### Setting the mean nearest-neighbour distance of HgSiSeC (single layer) by varying the biaxial strain in its plane

Which biaxial strain in its plane gives HgSiSeC (single layer) a mean nearest-neighbour distance of 2.1098 Å, allowing 0.0030 Å? The answer comes from calculations with PBE, run in VASP. Runs can only be done at 0, +1.5, +3 and +6 %. Nothing in between is available.

Starting at 0 %, the calculation returns 2.0835 Å. The value so far is too low. Since stretching a crystal usually moves its atoms apart, the next run moves to +1.5 %, which gives 2.0968 Å. A straight line through the two latest runs crosses the target at about +3.0 %. The run at +3 %, nearest to this, gives 2.1103 Å. This lies within the tolerance, and the search ends.